Goal: find the share of V replaced by Cr at which V (bcc) has a mean nearest-neighbour distance of 2.446 Å, within 0.005 Å. We use LDA calculations in SIESTA 5.4.2. The data set covers 0, 25, 50 and 75 % and no other settings.

The first run, at 50 %, gives 2.473 Å. This is too high. One run does not show which way to go, so a second run is made at 75 %. It gives 2.443 Å. That is within the tolerance. In total the search took two runs. Interpolating between the runs gives about 72.5 % for exactly 2.446 Å.